Among 16 crystals that contain antimony, which reaches a bulk modulus of 152 GPa to within 4 GPa? Unnamed-code calculations with PBEsol, one candidate at a time, will tell. The formation energy of each candidate is known from earlier calculations:

| candidate | structure | formation energy (eV/atom) |
|---|---|---|
| InAu2SnSb | P3m1 | -0.10 |
| Al4Ga2Sb3AsP2 | Pm | -0.23 |
| GaAlSb2 | Pmn2_1 | -0.11 |
| AlGa2In3Sb4P2 | C2 | -0.13 |
| Hf2InPt2Sb | I-42d | -0.91 |
| Al2GaSbAs2 | P3m1 | -0.26 |
| Al5Sb4As | R3m | -0.16 |
| GaIn3SbP3 | R3m | -0.16 |
| MgSb2O6 | P4_2/mnm | -1.81 |
| Al3Ga2InSb6 | Pm | -0.10 |
| Al2GaInSb4 | P-4m2 | -0.10 |
| AlGa2InBiSbAs2 | Pm | -0.13 |
| Al2Ga3Sb4As | Imm2 | -0.14 |
| Al6SbAs4P | Cm | -0.39 |
| AlIn5Sb4As2 | Cm | -0.11 |
| MgSn2Sb2 | R-3m | -0.13 |

Earlier results for crystals that contain antimony show that those with a higher formation energy mostly have a lower bulk modulus. This guides the choice of candidates. The calculation for Al2GaSbAs2, the first candidate, yields 63 GPa. Since that is too low, MgSb2O6, with a lower formation energy of -1.81 eV/atom, is next. Result: 173 GPa. The value exceeds the target, so the next candidate has a higher formation energy. Hf2InPt2Sb, at -0.91 eV/atom, gives 150 GPa. The crystal fits the target 152 GPa. The search is finished.